**A crystal with a set reflectance at 589 nm among crystals that contain sulfur**

Candidates: 11 crystals that contain sulfur. Wanted: a reflectance at 589 nm of 32.6 %, tolerance 0.6 %. The reflectance at 589 nm is computed candidate by candidate with r2SCAN in VASP. The following table gives the band gap of each candidate. All values come from earlier calculations.

```
candidate            band gap (eV)
CuInS2 (P-4m2)                 0.3
AgGaS2 (I-42d)                 1.5
ScAg2SbS4 (P2/m)               0.5
ZnS (P6_3mc)                   2.8
Zn3Be2TeS4 (R3m)               1.9
Sc2CuAgS4 (P222_1)             1.4
Cu2HgGeTe2S2 (Fmm2)            0.0
LaSO (Cmce)                    1.9
Ga2TeSeS (Cc)                  2.2
AlCuS2 (P6_3/mmc)              1.8
CdHg3S4 (Pm-3m)                0.0
```

Known trend for crystals that contain sulfur: as band gap rises, reflectance at 589 nm mostly falls. The choice of candidates follows this.

The search starts with Zn3Be2TeS4, which gives 19.0 %. Too low. So the next pick has a smaller band gap. CuInS2, with 0.3 eV, gives 26.2 %. That is too low. Next comes a crystal with a smaller band gap: Cu2HgGeTe2S2, at 0.0 eV. It gives 32.8 %. This crystal fits. The search is complete after three runs.